Control of minimum direct gap in CaSO4 (Cmcm) by biaxial strain in the (100) plane

For CaSO4 (Cmcm), we seek the biaxial strain in the (100) plane that yields a minimum direct gap of 8.56 eV to within 0.01 eV, by means of HSE06@PBE calculations in GPAW. Prior to these calculations, all structures were relaxed using PBEsol. Runs are available exclusively at -0.5, 0, +0.5 and +1 %, and no intermediate settings were examined.

An initial run at −0.5 % yields 8.68 eV. The starting setting lay at the end of the available range and produced a value that was too high. Only settings on one side are thus admissible, and 0 %, tested next, gives 8.62 eV. The last two runs, joined by a straight line, indicate a setting of about +0.50 %. The nearest available choice is +0.5 %, returning 8.56 eV. The target is reproduced within the tolerance, and the search terminates at this point.